To find the pressure that gives BP (wurtzite) a shear modulus of 168.6 GPa (within 0.8 GPa), we ran a series of PBEsol calculations in Quantum ESPRESSO. Keep in mind that the calculations are available at 0, 4, 8 and 16 GPa and at no other settings.

At 0 GPa, the result is 163.7 GPa.

We began at the edge of the range of settings, and the value fell short. The search can only continue on the remaining side, and the next candidate is 4 GPa, giving 168.5 GPa. That result is close enough to the target, and the search ends.